We want the strain along [0001] under uniaxial stress at which MgSiO3 (R3c) has a transverse strain of 0.573 %, within 0.050 %. The calculations for this are done with PBEsol in CP2K 2026.2. We can only run the calculations at the following settings: -3, -1.5, +1.5 and +3 %. Values in between are not available.

Our first run is at +3 %. It gives −0.496 %.

So far the value is too low. Here some physics helps: a crystal that is stretched in one direction usually shrinks across it. Following that, we try −1.5 % and get 0.284 %.

If we draw a straight line through the last two results, it hits the target at about −3.2 %. We run the nearest available setting, −3 %, and get 0.582 %.

Good, that lies within the tolerance of the target value. The search ends here.